The aim is to find the biaxial strain in the (001) plane that gives MgPb2TeO6 (Fm-3m) a volume per atom of 12.83 Å³, to within 0.02 Å³. Runs with r2SCAN in the unnamed plane-wave code settle the question. Runs are available only at the following settings: -0.75, 0, +0.75 and +1.5 %.

The first run, at −0.75 %, gives 12.62 Å³. So far the result is too low. It is known that stretching a crystal usually gives it more volume, which points the search toward +0.75 %. That run gives 12.84 Å³. This is close enough to 12.83 Å³, so no further runs are needed. To hit 12.83 Å³ exactly, interpolation between the runs gives a setting of about +0.682 %.